## Screening crystals of space group P4mm by density

This section describes a search over 14 crystals of space group P4mm. The target is a density of 5.92 g/cm³, with a tolerance of 0.30 g/cm³, and each density is computed with MACE-MPA-0 in MACE 0.3.16, one candidate at a time.

We start from the known mean atomic mass of each candidate, listed here.

| candidate | mean atomic mass (u) |
|---|---|
| KScTaAlO6 | 39 |
| CaIn2Si2 | 65 |
| CoPdRu2Si8 | 49 |
| BaCaSn2O6 | 51 |
| LiSnS3 | 44 |
| Co3NiPtRu5 | 94 |
| YSc4InN6 | 39 |
| AlInCoRu | 75 |
| Ti2Ge2TeO | 64 |
| Mg2Zn2Te2SeS | 68 |
| AlNiCuAg | 64 |
| Rb2Ca2SbAs | 75 |
| TaAlCoCu | 83 |
| TiTaW2 | 149 |

Earlier results for crystals of space group P4mm show that those with a higher mean atomic mass mostly also have a higher density. We used this to guide the choice of candidates.

Our first candidate, AlNiCuAg, gives a density of 7.86 g/cm³.

Since the value is too high, the next choice is BaCaSn2O6, with a lower mean atomic mass of 51 u. Its result is 5.97 g/cm³.

Since this crystal meets the target, we stop here.